# Finding the pressure that gives SnSe2 (CdI2 type) a chosen minimum optical phonon frequency

The target is a minimum optical phonon frequency of 149 cm⁻¹ for SnSe2 (CdI2 type), within 1 cm⁻¹, and the variable to adjust is the pressure. Each run was a calculation with LDA in CP2K. For this part of the report, the only settings that could be modelled were 0, 1, 2 and 4 GPa.

A first run was made at 0 GPa, and the result is 129 cm⁻¹.

The first run used the setting at one end of the available range, and the value it gave was too low. This meant that only the settings on one side of it were left to try, so the next run used 2 GPa, which gave 141 cm⁻¹.

A linear estimate from the last two runs puts the target at roughly 3.3 GPa, so the next run was at 4 GPa, the closest setting available. It gives 149 cm⁻¹.

This is within the tolerance, so the search ended here.

A summary of each run, in the sequence in which they were made, is given in the table below.

| pressure (GPa) | min. optical phonon at Γ (cm⁻¹) |
|---|---|
| 0 | 129 |
| 2 | 141 |
| 4 | 149 |